We seek, among 10 crystals of three elements, a crystal whose volume per atom is 10.905 Å³, to within 0.700 Å³. Candidates are calculated one after another with r2SCAN in VASP. The candidates and their known mean atomic masses appear in the table.

```
candidate     structure  mean atomic mass (u)
CaIn2Si2           P4mm                 65.18
Cr3NiPb4          P-3m1                130.44
Hf3GeO8            P2/m                 61.34
KCrO2              R-3m                 30.77
Al3RhN            Pm-3m                 39.57
AlGa2Sb3           Imm2                 88.62
BeSiN2           Pca2_1                 16.28
GaSiP               R3m                 42.93
Ti2SiGe          P2_1/c                 49.11
PtRhSi     half-Heusler                108.69
```

The choice is guided by a trend seen in earlier results for crystals of three elements. In these, the volume per atom is mostly larger where the mean atomic mass is higher. For Ti2SiGe, the first candidate, the calculation yields 15.348 Å³. The result exceeds the target. We therefore turn to KCrO2, whose mean atomic mass of 30.77 u is lower. Its value is 12.062 Å³. By a linear estimate from the last two results, the target corresponds to a mean atomic mass near 24.31 u. The closest remaining candidate is BeSiN2 (16.28 u), which yields 8.573 Å³. After three runs, the search has not found the wanted crystal. The results and the guiding rule place its mean atomic mass between 16.28 u and 30.77 u, with 10.905 Å³ as the aim. No untried candidate falls in this interval. The nearest value came from KCrO2, with 12.062 Å³.